At which biaxial strain in the (0001) plane does the volume per atom of GeS (R3m) reach 20.076 Å³, within 0.020 Å³? Calculations with rev-vdW-DF2 in Quantum ESPRESSO answer this. Only the settings -3, -2, -1 and 0 % are available for a run, and the search stays within them.

At -2 %, the first calculation yields 20.144 Å³. So far the value is too high. We know that stretching a crystal usually gives it more volume. This points to -3 % as the next setting, and it yields 20.086 Å³. This lies within the tolerance, so the search stops after two runs.